Screening of crystals that contain tantalum for a target formation energy

Calculations with SevenNet-l3i5 in SevenNet were performed for one candidate at a time, to identify which of 8 crystals that contain tantalum has a formation energy of -0.71 eV/atom within 0.10 eV/atom.

The table below lists the mean nearest-neighbour distance of each candidate as known from earlier calculations.

| candidate | mean nearest-neighbour distance (Å) |
|---|---|
| TaNbO4F2 (Pmmm) | 1.98 |
| HfTiTaNbO8 (Cmm2) | 2.03 |
| TaVN2 (Imm2) | 2.14 |
| Sr2TaAlO6 (P4/mcc) | 2.11 |
| Ta3NbAl4 (I4/mmm) | 2.86 |
| TaNb (Cmmm) | 2.87 |
| Ta2NbTl3B2O12 (Amm2) | 1.87 |
| TaTlPb2O6 (Fm-3m) | 2.21 |

Within crystals that contain tantalum, earlier results link a larger mean nearest-neighbour distance to a higher formation energy in most cases. The candidates were chosen on this basis.

Starting with HfTiTaNbO8, the formation energy comes out as -2.88 eV/atom.

The result is too low. The next candidate, Ta3NbAl4, has a larger mean nearest-neighbour distance (2.86 Å) and gives -0.30 eV/atom.

The result is too high. The next candidate, TaTlPb2O6, has a smaller mean nearest-neighbour distance (2.21 Å) and gives -1.54 eV/atom.

The search was stopped after three runs. According to the results so far and the rule used to select candidates, the sought crystal should have a mean nearest-neighbour distance in the range 2.21 Å to 2.86 Å. No untried candidate lies in this range, and the closest value obtained was -0.30 eV/atom, for Ta3NbAl4.